Calculations with PET-OMat-S in UPET 0.3.1 were used to determine at which biaxial strain in the (010) plane the in-plane stress of WMo2Si6 (C222) came to −4.68 GPa, within 0.50 GPa. Runs were possible at -1, -0.5, +0.5 and +1 % and at no intermediate or further settings.

The search began at +0.5 %, which gave 2.17 GPa. The result up to this point had been too high. As more stretching needs more tensile stress, −1 % lay on the side that should correct this, and it gave −4.76 GPa. Since this fell within the tolerance, the search stopped after two runs. According to an interpolation between the runs, exactly −4.68 GPa corresponded to about −0.983 %.